The minimum direct gap of GaInP2 (P3m1) as a function of biaxial strain in the (0001) plane

Problem: determine the biaxial strain in the (0001) plane that gives GaInP2 (P3m1) a minimum direct gap of 0.559 eV ± 0.010 eV. Method: PBE, as run in FLEUR MaX-R8.1. Structural relaxation preceded the calculations and was done with PBEsol. The setting can take only the values -1.6, -0.8, 0, +0.8 and +1.6 %, and each run uses one of these.

We begin at 0 %, which yields 0.690 eV. The value is too high. To learn which way it moves, a second run is made at -0.8 %, and the result is 0.745 eV.

A straight line through the last two runs reaches the target at about +1.91 %. The nearest available setting is +1.6 %, which gives 0.565 eV. This agrees with the target of 0.559 eV to within the tolerance, which ends the search after three runs.